# Setting the transverse speed of sound of KCl (rock salt) by adjusting the share of Cl replaced by I

The aim is to find the share of Cl replaced by I giving KCl (rock salt) a transverse speed of sound of 1.97 km/s, accurate to 0.04 km/s. Each run is an r2SCAN calculation in VASP 6.6.1. The runs are restricted to 0, 25, 50, 75 and 100 %. No other settings can be used.

A first calculation at 0 % yields 2.30 km/s.

The first setting tried sits at the edge of the range, and the result was too high. Only settings on one side are left to try. 25 % comes next and yields 1.97 km/s. That is close enough to the target of 1.97 km/s, and the search stops after two runs.